The aim of this search is the shear strain between [001] and [110] that brings the maximum zone-centre phonon frequency without LO shift of BAs (zinc blende) to 715.1 cm⁻¹ within 0.9 cm⁻¹. All runs use GFN1-xTB in tblite. I have set up calculations at 0, +1.12, +2.25 and +3.38 % only. Settings between these values are not possible.

My first calculation was at +1.12 %. The result is 709.0 cm⁻¹. The value is below the target, and with a single point I cannot tell which way to move. I tried 0 % next and got 702.9 cm⁻¹. The linear estimate from the last two runs is about +2.2 %. At +2.25 %, the nearest setting I can use, the result is 714.5 cm⁻¹. That is close enough to the target of 715.1 cm⁻¹, and the search ends here.